## Finding a crystal of the right mean nearest-neighbour distance among crystals of space group Pnma that contain boron

The question is which of 9 crystals of space group Pnma that contain boron has a mean nearest-neighbour distance of 2.07 Å to within 0.01 Å. The mean nearest-neighbour distance is obtained candidate by candidate from PBEsol calculations in VASP 6.6.1.

For each candidate, the mean atomic mass is known in advance, as the following table shows.

```
candidate  mean atomic mass (u)
FeCo2B                       46
Pt3B                        149
Co2PdB                       59
Ni3B                         47
PdB                          59
Pd3B                         83
CoB                          35
SrGaBO4                      33
FeB2                         26
```

To decide which candidate to try, we rely on earlier results for crystals of space group Pnma that contain boron, in which those with a higher mean atomic mass mostly also have a larger mean nearest-neighbour distance.

The first candidate is Pt3B, whose mean nearest-neighbour distance comes out at 2.16 Å. That is too high, so the next candidate should have a lower mean atomic mass: Pd3B, with 83 u, which gives 2.15 Å. Since the result is above the target, we turn to a crystal with a lower mean atomic mass, namely Co2PdB (59 u). It gives 2.07 Å. We have therefore found the crystal in question and can stop here.